We determine the biaxial strain in the (010) plane for which the minimum direct gap of Si2N2O (Cmc2_1) equals 5.460 eV within 0.030 eV, and we do so by running PBE calculations in GPAW. The calculations are possible at -3.6, -2.4, -1.2 and 0 % and at no other setting.

We begin with a run at 0 %, which gives 4.881 eV. I start at one end of the range, and the result falls short. This leaves settings on one side only. With -1.2 %, the value becomes 5.090 eV. A linear estimate from the last two points puts the target at about -3.3 %. The closest setting available is -3.6 %, and it yields 5.474 eV. The result falls within the tolerance, so no further run is needed.